The question is simple: for which biaxial strain in the (001) plane does the volume per atom of Si3GeC4 (Cm) come to 11.333 Å³, within a margin of 0.030 Å³? Calculations with PET-MAD-S 1.6 in UPET supply the answer. The calculations can only be run at a fixed set of settings, however: -2, -1, 0, +1 and +2 %.

A first calculation at 0 % comes out at 11.165 Å³. At this point the value is too low. It is well established that stretching a crystal usually gives it more volume, so +1 % is the sensible next step. It gives 11.327 Å³. That lies within the tolerance, and no further runs are needed.